### Search over share of Ga replaced by Zn for a chosen lattice parameter a in AlGa3PN3 (Cm)

The lattice parameter a of AlGa3PN3 (Cm) is to be brought to 12.5143 Å (tolerance 0.0090 Å) by varying the share of Ga replaced by Zn. Each run uses PBEsol in the unnamed code. Settings that can be run are limited to 0, 5.56, 8.33 and 16.67 %.

Run 1, at 0 %, gives 12.3347 Å. The starting setting was the end of the available range, and its value was too low. The search can move in one direction only. Next: 5.56 %, giving 12.4030 Å. A linear estimate gives about 14.6 %. Run at 16.67 %, nearest possible: 12.5163 Å. The target was 12.5143 Å, and this result is within tolerance. Done.

Each of the runs above appears in the following table, earliest first.

```
share replaced (%),a (Å)
0,12.3347
5.56,12.4030
16.67,12.5163
```